Goal: an ionisation energy of 6.9 eV (tolerance 0.1 eV) among 13 films that contain aluminium. Method: PBEsol in Quantum ESPRESSO, one candidate per run.

For each candidate, the band gap from earlier calculations is as follows.

```
candidate           crystal structure                    film  band gap (eV)
AlIn4Sb5(11-20)                   R3m                   9.1 Å           0.73
AlN(110)                  zinc blende                  10.8 Å           2.58
Al2SiGeO7(010)                     Cm                   3.9 Å           1.20
AlGaAsN(11-20)                    R3m                   5.4 Å           0.30
GaAlN2(11-20)                       –  8 Å, Ga at the surface           2.15
Al2GaInP4(11-20)                 P3m1                   5.9 Å           1.11
Al3B5Sb2N10(11-20)                  –  7 Å, Sb at the surface           1.96
Al5As2P3(11-20)                   R3m                   3.9 Å           2.03
TaAlO4(001)                      C2/m                   6.2 Å           4.34
Al3SbAsP(010)                      Cm                   4.1 Å           1.75
Al4SbAs2P(11-20)                  R3m                  10.2 Å           0.39
AlIn4Sb3As2(010)                   Cm                   4.5 Å           1.30
AlGa2As2P(100)                  I-4m2                   4.0 Å           1.62
```

Among films that contain aluminium, earlier results indicate that a larger band gap usually comes with a higher ionisation energy. This tells me which candidate to try.

I began with GaAlN2(11-20), whose ionisation energy I calculated as 5.8 eV. The result is below the target. Next came TaAlO4(001), with a larger band gap of 4.34 eV, which gave 6.9 eV. This is the crystal the search was meant to find, and no further candidates need checking.